# Biaxial strain in the (111) plane as a means of setting the volume per atom of Cr3Si (Pm-3n)

For Cr3Si (Pm-3n), we seek the biaxial strain in the (111) plane that yields a volume per atom of 10.94 Å³ to within 0.03 Å³, by means of PBE calculations in VASP. The search is restricted to the discrete settings -3.6, -2.4, -1.2 and 0 %.

An initial run at -1.2 % yields 11.29 Å³. The present value is too high. Because stretching a crystal usually gives it more volume, the appropriate next setting is -3.6 %, and this yields 10.95 Å³. As this matches 10.94 Å³ within the tolerance, the procedure is complete after two runs.